## Adjusting the biaxial strain in the (001) plane to set the mean nearest-neighbour distance of Zr11VO24 (Pmm2)

For Zr11VO24 (Pmm2), the goal is a mean nearest-neighbour distance of 2.0587 Å within 0.0010 Å, and CHGNet 0.3.0+D3(BJ) calculations in the chgnet package are used to find the biaxial strain in the (001) plane that achieves it. Only the settings 0, +1, +2 and +3 % were available for the calculations, and any answer must be drawn from them.

At 0 %, the initial run gives 2.0502 Å. The value so far was too low. Because stretching a crystal usually moves its atoms apart, the next run used +2 %, which gave 2.0683 Å. From the last two runs, a linear estimate puts the target at roughly +0.9 %. At +1 %, the closest setting available, the result is 2.0590 Å. That is close enough to the target of 2.0587 Å, and the search is complete after three runs.

All of these runs are collected in the following table in the order in which they were carried out.

| strain (%) | mean nearest-neighbour distance (Å) |
|---|---|
| 0 | 2.0502 |
| 2 | 2.0683 |
| 1 | 2.0590 |